Picking a crystal with a set ionisation energy from films that contain germanium

Among 12 films that contain germanium, which one reaches an ionisation energy of 7.587 eV, within 0.100 eV? Candidates are calculated one by one with PBEsol in SIESTA 5.4.2. Before these runs, all structures were relaxed with PBE. For each candidate, the band gap is available from earlier calculations:

| candidate | crystal structure | film | band gap (eV) |
|---|---|---|---|
| In2Ge2O7(110) | C2/m | 10.6 Å | 1.3 |
| SiGeO4(010) | Cmmm | 9.3 Å | 1.7 |
| Ge2Sn(11-20) | P3m1 | 8.6 Å, H-capped | 0.7 |
| ZrGeO4(100) | I-4m2 | 3.9 Å | 3.0 |
| Si2GeSnC2(010) | Cm | 7.0 Å | 0.2 |
| Si2GeSn(11-20) | R3m | 8.2 Å, H-capped | 1.1 |
| Al4GeO8(001) | C2/m | 22.9 Å | 1.8 |
| Si2Ge2SnC(100) | Imm2 | 3.8 Å | 0.8 |
| Si6GeC(11-20) | P3m1 | 7.4 Å | 0.5 |
| GeSn(110) | zinc blende | 4.4 Å, H-capped | 1.5 |
| Ge2BiSbTe5(010) | Cm | 6.2 Å | 0.8 |
| SiGeSn(010) | Cm | 6.3 Å, H-capped | 1.4 |

Among films that contain germanium, a larger band gap mostly goes with a higher ionisation energy, at least in earlier results. That is a useful guide here. The first candidate is Ge2Sn(11-20), and its ionisation energy comes out as 4.452 eV. Too low. Moving to a larger band gap, the next candidate is Al4GeO8(001) at 1.8 eV, giving 6.706 eV. The value falls short, so the choice falls on ZrGeO4(100), which has a larger band gap of 3.0 eV. It gives 7.664 eV. This one is within tolerance: ZrGeO4(100) at 7.664 eV. That makes three runs in all.